### Target volume per atom of Si3Ge5 (P3m1): scan over pressure

The question was at which pressure the volume per atom of Si3Ge5 (P3m1) would come to 21.34 Å³, with a tolerance of 0.02 Å³. Calculations with Tersoff in LAMMPS 22 Jul 2025 were used to answer it. Only the settings 0, 0.5, 1, 1.5 and 2 GPa were accessible to the calculations.

The search began with a run at 0 GPa and a result of 21.60 Å³. So far the value had been too high. It is established that pressure lowers the volume per atom, so 1 GPa was chosen for the next run, and it gave 21.35 Å³. That result was close enough to 21.34 Å³, so the search stopped after two runs.